Finding the biaxial strain in the (0001) plane that gives TaCd2BiO6 (R-3) the wanted volume per atom

At what biaxial strain in the (0001) plane does TaCd2BiO6 (R-3) reach a volume per atom of 14.112 Å³, within 0.030 Å³? To find out, I run calculations with PBE in SIESTA. For reference, the settings that can be run are -3, -2, -1 and 0 %. Values in between cannot be computed directly.

At -2 % the result is 13.938 Å³. The value so far is too low. Since stretching a crystal usually gives it more volume, the next run moves to -1 %, which gives 14.059 Å³. That moved toward the target without reaching it. Going further, to 0 %, gives 14.189 Å³. No setting reaches the target of 14.112 Å³ within the tolerance. The neighbouring settings -1 % and 0 % give results on either side of it, but neither is close enough. The closest is -1 %, with 14.059 Å³. A straight line between the two results reaches the target at about -0.6 %.